For In2AgAu (P3m1), we look for the pressure at which the lattice parameter a comes to 3.0951 Å, allowing a deviation of 0.0020 Å. Each run uses PBEsol in VASP. Calculations are available only at the following settings: 1, 2, 3 and 4 GPa.

We begin at 4 GPa and obtain 3.0822 Å. Recall that pressure usually shortens the lattice parameters. The value so far being too low, the next run takes 2 GPa, and the result is 3.1110 Å. From a linear estimate based on the last two results, the target lies near 3.1 GPa. At 3 GPa, the closest setting, the result is 3.0959 Å. Here the result meets the target within the tolerance, and the search is complete after three runs.